To find which of 11 crystals that contain zinc reaches a minimum direct gap of 6.3 eV to within 0.1 eV, candidates were calculated in turn using PBE+U as implemented in VASP. The atomic positions and cell shapes had been optimized beforehand with PBEsol.

The candidates are listed below together with their known mean atomic masses.

| candidate | mean atomic mass (u) |
|---|---|
| Ca3ZnF8 (Cmmm) | 28.13 |
| ZnCdO2 (Pmn2_1) | 52.45 |
| MgSc4ZnSe8 (F-43m) | 64.38 |
| MgZnO2 (P3m1) | 30.42 |
| KLuZnH6 (P3m1) | 31.72 |
| Mg3Zn2O5 (C2/m) | 28.37 |
| HfZnO3 (R32) | 58.37 |
| Mg2ZnO3 (P-3m1) | 27.00 |
| ZnPbSeS (P3m1) | 95.90 |
| NaScZn4N4 (P2/m) | 38.55 |
| ScZnInO4 (R3m) | 41.31 |

Earlier results for crystals that contain zinc show that those with a higher mean atomic mass mostly have a smaller minimum direct gap, and this trend guided the choice.

Starting with KLuZnH6, the calculation gives a minimum direct gap of 1.6 eV.

Too low a value calls for a lower mean atomic mass, so Ca3ZnF8, with 28.13 u, follows and gives 6.3 eV.

This crystal is therefore the one that was sought, and the search ended there.